Task: among 12 crystals with the cubic perovskite structure, find one with a volume per atom of 40.52 Å³, within 1.00 Å³. The volume per atom is calculated one candidate at a time with PET-OMAD-S in UPET.

Each candidate comes with a known mean atomic mass, as follows:

<table>
<tr><th>candidate</th><th>mean atomic mass (u)</th></tr>
<tr><td>KHgI3</td><td>124</td></tr>
<tr><td>CsGeBr3</td><td>89</td></tr>
<tr><td>HfPbO3</td><td>87</td></tr>
<tr><td>CsBiO3</td><td>78</td></tr>
<tr><td>LiZnF3</td><td>26</td></tr>
<tr><td>SrWO3</td><td>64</td></tr>
<tr><td>BaScO3</td><td>46</td></tr>
<tr><td>BaPbO3</td><td>79</td></tr>
<tr><td>KSnI3</td><td>108</td></tr>
<tr><td>RbPbBr3</td><td>106</td></tr>
<tr><td>CaMoO3</td><td>37</td></tr>
<tr><td>TiPbS3</td><td>70</td></tr>
</table>

In earlier results on crystals with the cubic perovskite structure, mean atomic masses and volumes per atom mostly rise together: a higher mean atomic mass, a larger volume per atom. That guides the choice. To begin, KSnI3 was calculated. It gives 45.32 Å³. Too high. A crystal with a lower mean atomic mass comes next: CsGeBr3, at 89 u. It gives 32.69 Å³. Linear estimate from the last two results: a mean atomic mass near 101 u. Of the remaining candidates, RbPbBr3, at 106 u, comes nearest. Result: 40.29 Å³. The search ends here, after three runs. This crystal is the one sought.